# Searching sheets that contain iodine for a target ionisation energy

The target is an ionisation energy of 6.29 eV, with a tolerance of 0.05 eV. There are 8 sheets that contain iodine to choose from. Each ionisation energy comes from an r2SCAN+D3(BJ) calculation in the unnamed plane-wave code. Earlier calculations give the band gap for every candidate. They are listed here.

| candidate | form | band gap (eV) |
|---|---|---|
| NbI2O | 2 layers | 1.137 |
| HfTe2I2 | single layer | 1.401 |
| BiSbS2I2 | 2 layers | 1.961 |
| ZnI2 | 2 layers | 3.115 |
| Ga2SnI6 | 2 layers | 2.419 |
| LaYI2O2 | 2 layers | 4.099 |
| MgI2 | 2 layers | 4.256 |
| ThTe2I2 | single layer | 1.775 |

The choice of candidate relies on earlier results for sheets that contain iodine. In those results, the ionisation energy is mostly higher where the band gap is larger.

For LaYI2O2, the first candidate, the ionisation energy is 6.69 eV.

The result is above the target. The next candidate should have a smaller band gap. That is ZnI2, at 3.115 eV, which gives 6.26 eV.

This matches the target of 6.29 eV within the tolerance. The search ends with this crystal.